The question was at which biaxial strain in the (001) plane the minimum optical phonon frequency of VAlFe2 (Heusler) reaches 246.8 cm⁻¹, within 1.0 cm⁻¹. I answered it with r2SCAN calculations in VASP 6.6.1. Runs are possible at -1, -0.5, 0, +0.5 and +1 % and at no setting in between.

The first run, at +0.5 %, gave 250.6 cm⁻¹. The value was above the target, so I added a run at 0 % to see the direction. That gave 256.6 cm⁻¹. A linear estimate from the last two runs gives about +0.82 %. Running at +1 %, the nearest setting available, gave 244.6 cm⁻¹. Neither of the adjacent settings +0.5 % and +1 % gets within the tolerance, although 246.8 cm⁻¹ lies between what they give. The best of them is +1 %, with 244.6 cm⁻¹. By linear interpolation the target would be reached at about +0.82 %, which is not one of the available settings.